The question is which of 10 films that contain magnesium reaches an ionisation energy of 7.679 eV, to within 0.100 eV. Each candidate is calculated in turn using PBEsol in VASP. Earlier calculations provide the band gap of each candidate, as listed below.

| candidate | crystal structure | film | band gap (eV) |
|---|---|---|---|
| Sr2MgH6(10-10) | P-3m1 | 4.7 Å | 1.2 |
| MgS2(11-20) | R-3m | 3.9 Å | 1.7 |
| Mg5TeS4(11-20) | R-3m | 3.8 Å | 1.8 |
| Mg2AsI(11-20) | R3m | 11.0 Å | 1.2 |
| MgTaNbO6(101) | P-42_1m | 8.4 Å | 2.8 |
| Li2MgPb(0001) | P6_3/mmc | 4.3 Å | 0.3 |
| MgGeO3(001) | C2/m | 12.5 Å | 2.5 |
| MgGeN2(11-20) | P3m1 | 12.8 Å | 0.7 |
| MgTe(11-20) | wurtzite | 9.1 Å | 2.7 |
| Mg3Te2S(11-20) | P3m1 | 4.4 Å | 2.7 |

The choice was guided by earlier results for films that contain magnesium, among which those with a larger band gap mostly also have a higher ionisation energy. Starting with Mg3Te2S(11-20), the calculated ionisation energy is 5.796 eV. Too low, so a crystal with a larger band gap is tried: MgTaNbO6(101), at 2.8 eV, which gives 7.736 eV. This crystal meets the target within the tolerance, which ended the search after two runs.